Among 13 films that contain oxygen, the one with an ionisation energy of 6.91 eV, within 0.06 eV, was sought by calculating one candidate after another with LDA in SIESTA 5.4.2. The calculations start from structures that had already been relaxed with r2SCAN.

Known from earlier work, the band gap of each candidate appears in the table below.

```
candidate,crystal structure,film,band gap (eV)
Sr2HfSnO6(100),I4/m,8.5 Å,2.4
YNbO4(001),P2/c,10.5 Å,3.4
ZrO2(101),P4_2/nmc,8.8 Å,3.5
Nb2O5(010),Pmmn,6.4 Å,1.8
Au2O3(010),Fdd2,6.4 Å,0.1
SiO2(100),rutile,10.5 Å,4.7
Ag2SO4(010),Fddd,14.2 Å,1.2
Sr2Ca2BiSbO(100),I4mm,9.5 Å,0.5
KTcO4(001),I4_1/a,6.3 Å,3.5
LiNbO3(001),C2/c,19.6 Å,2.6
ZnCdO2(010),Cm,8.5 Å,0.8
KNa2AsO4(100),I-42m,14.3 Å,3.1
Al2O3(11-20),R3m,9.0 Å,3.4
```

Since earlier results for films that contain oxygen mostly pair a larger band gap with a higher ionisation energy, candidates were chosen with this in mind.

The first candidate is KNa2AsO4(100), whose ionisation energy comes out as 6.24 eV. Since the result lies below the target, the next candidate has a larger band gap. It is ZrO2(101), at 3.5 eV, and it gives 6.93 eV. This crystal meets the target within the tolerance and ends the search.